Among 11 crystals that contain aluminium, one is sought with a minimum direct gap of 2.61 eV, within 0.09 eV. Since each minimum direct gap must be calculated with LDA in GPAW, the candidates are taken one by one. The calculations use structures that had previously been relaxed with PBE+D3(BJ).

For all candidates, the mean atomic mass is known in advance:

\begin{tabular}{lrr}
\hline
candidate & structure & mean atomic mass (u) \\
\hline
AlGa2InSe4 & P3m1 & 74.64 \\
AlB3N4 & Imm2 & 14.43 \\
AlGa4In3Te8 & P3m1 & 104.45 \\
AlIO & Pmmn & 56.63 \\
AlGaO3 & R3m & 28.94 \\
Al2TeSe & R3m & 65.13 \\
Al2SbAsO8 & P222 & 31.55 \\
Al6Se5S & Cm & 49.07 \\
AlGa4In3S8 & P3m1 & 56.68 \\
Al2SeS2 & P-3m1 & 39.41 \\
HfZnAl2O6 & P-3m1 & 39.38 \\
\hline
\end{tabular}

The choice is guided by earlier results for crystals that contain aluminium, which show that those with a higher mean atomic mass mostly have a smaller minimum direct gap.

For Al2TeSe, taken first, the result is 1.12 eV. The result falls short of the target. The next candidate therefore has a lower mean atomic mass: AlB3N4 (14.43 u), which gives 2.67 eV. This crystal is therefore the one that was sought, and the search ends here.